This search seeks the biaxial strain in the (0001) plane for which the strain normal to the plane of Li2Mn3CoO8 (R3m) equals -0.779 % within 0.080 %. All runs are PBEsol calculations in Quantum ESPRESSO 7.5. Only the settings -1, -0.5, +0.5 and +1 % are available for calculation.

Run 1 is at +0.5 % and gives -0.417 %.

The last result was too high. The relevant physical fact is that a crystal that is stretched in a plane usually gets thinner across it. Accordingly, +1 % was chosen next. This run gave -0.808 %.

The target is met within the tolerance. The search ends with this run.